From 10 crystals of space group Cm, a crystal is to be identified whose mean nearest-neighbour distance is 2.5201 Å, within 0.0200 Å. The mean nearest-neighbour distance is obtained one candidate at a time from vdW-DF-cx calculations in SIESTA. The table below lists the mean atomic mass of each candidate, which is already known.

| candidate | mean atomic mass (u) |
|---|---|
| Ta2Se4S | 101.4 |
| Mn3TlAuO8 | 53.4 |
| GaSb3Te4Se2 | 110.3 |
| WMo3S8 | 60.7 |
| GaInSbP | 84.3 |
| TaReWP3 | 107.3 |
| Ge2Sn3C | 85.6 |
| Ge2Pb2Se7S | 95.4 |
| Ga2AsN | 57.1 |
| AlGa2As2P | 57.9 |

Among crystals of space group Cm, a higher mean atomic mass has in earlier results mostly gone with a larger mean nearest-neighbour distance, and the search is guided accordingly.

The first crystal calculated is WMo3S8, with a result of 2.4103 Å. To raise the result, the search moves to a higher mean atomic mass: GaInSbP, with 84.3 u, gives 2.5241 Å. This crystal is therefore the one sought, and the search ends.